A band gap of 0.902 eV, within 0.030 eV, is sought among 10 crystals of space group P3m1 that contain sulfur, calculating the candidates one by one with PBE in CP2K. Before these calculations, the structures were relaxed with r2SCAN+D3(BJ). The candidates and their known mean atomic mass are these:

| candidate | mean atomic mass (u) |
|---|---|
| WSeS | 98.3 |
| TaWSe2S2 | 97.8 |
| TiSnS4 | 49.1 |
| TiSn2SeS5 | 58.3 |
| NbSn2SeS5 | 63.3 |
| TaMoSe2S2 | 83.2 |
| TaNbSe2S2 | 82.7 |
| Hf2TeSe2S | 112.4 |
| ZrSn2SeS5 | 63.1 |
| SiSnS4 | 45.8 |

In crystals of space group P3m1 that contain sulfur, as earlier results show, the band gap mostly falls as the mean atomic mass rises, being smaller where the mean atomic mass is higher, and the choice follows this. First, TaNbSe2S2 is calculated, giving 0.000 eV. Since the result is too low, SiSnS4 is taken next, with its lower mean atomic mass of 45.8 u. It gives 0.895 eV. With this value inside the tolerance, the search is complete after two runs.